We look for a crystal among 11 crystals of space group P2_1/c with a band gap of 0.91 eV. A result within 0.10 eV counts. Each candidate is calculated on its own with rev-vdW-DF2 in Quantum ESPRESSO.

The table below lists the volume per atom of each candidate. These values come from earlier calculations.

```
candidate  volume per atom (Å³)
As2S3                    22.966
GeBr4                    34.279
AuCl3                    26.338
SnBr4                    36.434
PdPtSe4                  22.399
Ge2SeS                   22.234
P2S3                     21.961
InCl3                    28.659
PdSeS                    20.341
InBr3                    34.506
ZnC2S4                   18.441
```

I used a trend from earlier results for crystals of space group P2_1/c. In these, a larger volume per atom mostly comes with a larger band gap.

For GeBr4, the first candidate, we get 2.64 eV. The result is above the target. The next candidate should have a smaller volume per atom. We choose As2S3, at 22.966 Å³. It gives 1.58 eV. The value is too high, so the next crystal needs a smaller volume per atom. We try ZnC2S4 (18.441 Å³) and get 0.00 eV. A straight line through the last two results puts the target at a volume per atom of about 21.047 Å³. Of the crystals left, PdSeS comes closest, at 20.341 Å³. It gives 0.00 eV. The result is below the target. The next candidate should have a larger volume per atom. We choose Ge2SeS, at 22.234 Å³. It gives 0.87 eV. This result is within the tolerance, so the search is over. This is the crystal we wanted.